A search among crystals that contain oxygen for a given band gap

The following question is considered: which of 10 crystals that contain oxygen has a band gap of 2.8 eV, within 0.1 eV? The band gap is obtained with PBE in SIESTA 5.4.2, one candidate after another. Earlier calculations provide the formation energy for every candidate. These values are collected in the following table.

```
candidate	structure	formation energy (eV/atom)
ScTaO4	P-4m2	-3.13
Na2TaZnO4	P-6m2	-1.85
Co2NiPbO4	P2/m	-0.79
Ca2ZrTiO6	I4/m	-3.29
Si2GeSnO8	Cmmm	-1.89
BaCu2PbO4	Amm2	-1.31
SrCaTiO4	I4mm	-3.19
BiFeO3	R3m	-1.23
TaNbAs2O10	Pm	-1.72
Ta2NbVO8	Cmm2	-2.65
```

Among crystals that contain oxygen, earlier results indicate that the band gap is mostly smaller where the formation energy is higher. The candidates are selected with this in mind. The search begins with Na2TaZnO4, and its band gap is found to be 0.0 eV. Since the value falls short of the target, a candidate with a lower formation energy is chosen, namely Ca2ZrTiO6 (-3.29 eV/atom). The calculation yields 2.8 eV. The result lies within the tolerance of the target, so this is the crystal that was looked for, and the search is concluded after two runs.